The aim of this search is to find the biaxial strain in the (010) plane at which the in-plane stress of Mg7ZnO8 (P2/m) reaches 9.8 GPa, within 1.0 GPa. The question is answered with PBE calculations in Quantum ESPRESSO. It should be kept in mind that the runs are restricted to the settings -3, -1.5, +1.5 and +3 %.

Starting at −1.5 %, the calculation returns −5.6 GPa.
More stretching needs more tensile stress, as is known from physics. With the current value too low, this fixes the side on which the next setting lies, and +3 % was therefore run. Its result was 9.6 GPa.
This is close enough to the target to end the search, which took two runs in total.